At which biaxial strain in the (0001) plane does the strain normal to the plane of Al3Cu2 (P-3m1) reach 0.855 %, within 0.080 %? Calculations with PBEsol in the unnamed code answer this. Calculations are available only at the following settings: -2, -1, +1 and +2 %.

Starting at +1 %, the run gives −0.372 %. The value so far is too low. Since a crystal that is stretched in a plane usually gets thinner across it, the next run moves to −1 %, which gives 0.412 %. A straight line through the last two runs reaches the target at about −2.1 %. The nearest available setting is −2 %, which gives 0.906 %. The result is close enough to the target of 0.855 %, and the search stops here.